The goal is to find the biaxial strain in the (100) plane at which the density for LiSb2 (Cmcm) comes to 5.639 g/cm³, within 0.006 g/cm³. I ran PBEsol calculations in CP2K at several settings. We can only run at -0.75, 0, +0.75 and +1.5 %, which means the closest match among those is the best we can report.

The first run, at 0 %, gives 5.613 g/cm³.

The current value is too low, and stretching a crystal usually lowers its density. That makes -0.75 % the sensible next step. It gave 5.641 g/cm³.

That sits within the tolerance of the target, so no further runs are needed. Total: two runs.

Between the calculated settings, interpolation puts exactly 5.639 g/cm³ at around -0.696 %.